### Search over biaxial strain in the (001) plane for a target band gap in Si (diamond)

At which biaxial strain in the (001) plane does the band gap of Si (diamond) come to 0.69 eV, within 0.02 eV? The question was answered with r2SCAN calculations carried out in VASP. Runs are available at -2.4, -1.6, -0.8 and 0 % and at no other settings, which means the setting in question can only be one of these.

At 0 %, the first value obtained is 0.79 eV. The first run sat at one end of the available settings, and its value came out too high. That left settings on one side only, so the search moved to -1.6 %, which gave 0.59 eV.

A linear estimate from the last two results places the target near -0.80 %. The closest setting available is -0.8 %, where the value is 0.69 eV. The result is within the tolerance of the target, which concludes the search.

Taken together, the runs described above are summarized below in the order of their execution.

```
strain (%)	band gap (eV)
0	0.79
-1.6	0.59
-0.8	0.69
```